Calculations with PET-OMat-S in UPET determine at which strain along [0001] under uniaxial stress the uniaxial stress of YScAlN3 (P3m1) reaches 7.6 GPa within 0.7 GPa. Calculations are available only at -2, -1, +1 and +2 %.

We start at -2 %, which gives -7.5 GPa. Because more stretching needs more tensile stress, a value that is too low calls for -1 %. This gives -3.7 GPa. A linear estimate from the last two runs puts the target at about +2.0 %. The nearest setting available is +2 %, which gives 7.4 GPa. This is within tolerance of the target, and the search ends.